Below, 8 nitrogen interstitials are examined one at a time until one has a defect formation energy within 0.10 eV of 2.48 eV. Each defect formation energy is calculated with PBEsol in the unnamed code. Earlier calculations give the maximum shift of a host atom for every candidate, as shown in the following table.

```
candidate	crystal structure	defect	max. shift of a host atom (Å)
Si3N4	I-43d	N interstitial, cell of 57 atoms	0.9
Sc3AlIn2N6	P31m	N interstitial, cell of 37 atoms	0.2
Ta2W2Si7Ge	Cm	N interstitial, cell of 37 atoms	0.1
MgGeSbN	P3m1	N interstitial, cell of 37 atoms	0.6
HfB2	P6/mmm	N interstitial, cell of 55 atoms	0.5
Pt2Sn3	P6_3/mmc	N interstitial, cell of 31 atoms	0.3
Hf2AlN	P6_3/mmc	N interstitial, cell of 33 atoms	0.1
TaNb2N3	P-6m2	N interstitial, cell of 25 atoms	0.7
```

In earlier results for nitrogen interstitials, the defect formation energy was mostly higher when the maximum shift of a host atom was larger. The next candidate is chosen with this in mind.

We start with the N interstitial in Hf2AlN. Its defect formation energy is −0.77 eV. Too low. Moving to a larger maximum shift of a host atom, the search takes the N interstitial in TaNb2N3, at 0.7 Å, which returns 4.81 eV. The result lies above the target, so the search moves to a smaller maximum shift of a host atom. The N interstitial in Pt2Sn3, at 0.3 Å, gives 2.55 eV. That matches the target of 2.48 eV, so this crystal is the one sought.